Which of the 16 crystals that contain platinum has a maximum zone-centre phonon frequency without LO shift of 99.83 cm⁻¹, within 8.00 cm⁻¹? We calculate the maximum zone-centre phonon frequency without LO shift of one candidate after another with r2SCAN in the unnamed plane-wave code.

For each candidate, the mean atomic mass is known in advance, as the following table shows.

```
candidate       structure  mean atomic mass (u)
ZnCdPt2            P4/mmm                141.99
AlPt3          Cu3Au type                153.06
PtPb2            fluorite                203.16
PtRu2                Immm                132.41
Zr4PdPt3Ge4         P-43m                112.26
PtWGe2            Heusler                131.05
Cu2PtRh            I4/mmm                106.27
AlAgPtRu            F-43m                107.75
TaAlPt2            P4/mmm                149.52
Al3Pt          Cu3Au type                 69.01
FePt3          Cu3Au type                160.27
PtSnSe4              Imma                104.95
Ga2Pt        antifluorite                111.51
HfPtRuSi2           I-4m2                106.16
Fe2CoPt5           I4/mmm                143.25
PdPtGe              I-4m2                124.71
```

Within crystals that contain platinum, those with a higher mean atomic mass have in earlier results mostly shown a lower maximum zone-centre phonon frequency without LO shift, so the mean atomic mass serves as a guide when choosing among the candidates.

For the first candidate, PtWGe2, the calculation gives 187.75 cm⁻¹.

The value is too high. A higher mean atomic mass should help, so we take AlPt3, whose mean atomic mass is 153.06 u, and obtain 213.74 cm⁻¹.

With AlPt3, the value moved away from the target instead of towards it, which shows that the mean atomic mass is not the only factor. We continue the search. Since the result is above the target, we turn to a crystal with a higher mean atomic mass, namely PtPb2 (203.16 u). It gives 99.66 cm⁻¹.

The search is thus finished after three runs, since this crystal is the one we set out to find.